### Search among films that contain indium for a target surface energy

Search over 13 films that contain indium for a surface energy of 0.30 J/m², within 0.05 J/m². Method: PBEsol. Program: VASP. One candidate per run. Known mean nearest-neighbour distance, taken from earlier calculations, per candidate:

| candidate | crystal structure | film | mean nearest-neighbour distance (Å) |
|---|---|---|---|
| Zr2InC(11-20) | P6_3/mmc | 6.7 Å | 2.37 |
| In5SbAs2P2(100) | I-4m2 | 8.6 Å | 2.59 |
| AlIn2N3(010) | Imm2 | 20.3 Å | 1.97 |
| AlInSbAs(11-20) | P3m1 | 10.8 Å | 2.54 |
| Al2Ga2InP5(11-20) | R3m | 3.9 Å | 2.31 |
| In2O3(100) | C2/m | 11.6 Å | 2.09 |
| Al4InAs2P3(100) | Imm2 | 4.0 Å | 2.34 |
| GaInBiSb(11-20) | R3m | 4.5 Å | 2.70 |
| In5As4P(11-20) | R3m | 8.6 Å | 2.59 |
| YInN2(001) | I4_1/amd | 7.0 Å | 2.30 |
| In4SbAsP2(010) | Cm | 6.4 Å | 2.58 |
| In3SbAs2(11-20) | P3m1 | 8.8 Å | 2.66 |
| In4Cu(110) | Ccce | 5.5 Å | 2.64 |

For films that contain indium, earlier results indicate that the surface energy is mostly lower where the mean nearest-neighbour distance is larger. The search uses this to decide which candidate to try.

1. In4Cu(110) is calculated first. It gives 0.54 J/m².
2. This is too high. The next candidate is GaInBiSb(11-20), whose mean nearest-neighbour distance is larger, at 2.70 Å. It gives 0.33 J/m².

This is the one that was looked for, with the target of 0.30 J/m² met.